Which of 12 crystals that contain boron has a minimum direct gap of 1.93 eV, within 0.20 eV? We calculate the minimum direct gap for one candidate at a time, with G0W0@PBE in VASP 6.6.1. Structures come from an earlier relaxation with r2SCAN+rVV10.

The candidates and their known mean atomic masses are listed below.

| candidate | structure | mean atomic mass (u) |
|---|---|---|
| BN | R3m | 12.4 |
| GaBAsP | R3m | 46.6 |
| GaBN2 | Pmm2 | 27.1 |
| AlB2N3 | Fmm2 | 15.1 |
| GaBN2 | P3m1 | 27.1 |
| GaBN2 | P-6m2 | 27.1 |
| InBN2 | P-62m | 38.4 |
| BN | P-6m2 | 12.4 |
| BAs | zinc blende | 42.9 |
| GaBN2 | Aem2 | 27.1 |
| BN | P6_3/mmc | 12.4 |
| GaBN2 | P-62m | 27.1 |

Earlier results for crystals that contain boron show that those with a higher mean atomic mass mostly have a smaller minimum direct gap. This guides the choice.

The first calculation, for GaBN2 (P-62m), gives 3.65 eV. This is too high, so next is a crystal with a higher mean atomic mass: InBN2, with 38.4 u. It gives 2.07 eV. This is the crystal that was looked for, and the search ends.